Search across crystals of space group Pa-3 for a given volume per atom

The aim is to find, among 10 crystals of space group Pa-3, one with a volume per atom of 25.995 Å³ within 0.600 Å³. Candidates are calculated one by one using r2SCAN in VASP. Each candidate's mean atomic mass has already been determined and is shown in the following table.

```
candidate  mean atomic mass (u)
PtSb2                     146.2
CoSe2                      72.3
HgO2                       77.5
AuSb2                     146.8
RuO2                       44.4
GeP2                       44.9
MgO2                       18.8
AlAs                       51.0
VTe2                      102.0
RhSe2                      87.0
```

The choice of candidate is guided by earlier results for crystals of space group Pa-3: in these, the mean atomic mass and volume per atom mostly rise together, so a higher mean atomic mass points to a larger volume per atom.

The search starts with AlAs. Its volume per atom comes out at 21.143 Å³. Too low. The next choice is RhSe2, whose mean atomic mass of 87.0 u is higher, and it yields 18.468 Å³. This goes against expectation: RhSe2 brings the value further from the target, so factors other than the mean atomic mass play a part. The search proceeds. As the value falls short of the target, a crystal with a higher mean atomic mass is chosen next. This is AuSb2, at 146.8 u, and the result is 25.427 Å³. As this falls within the tolerance, the search ends with this crystal after three runs.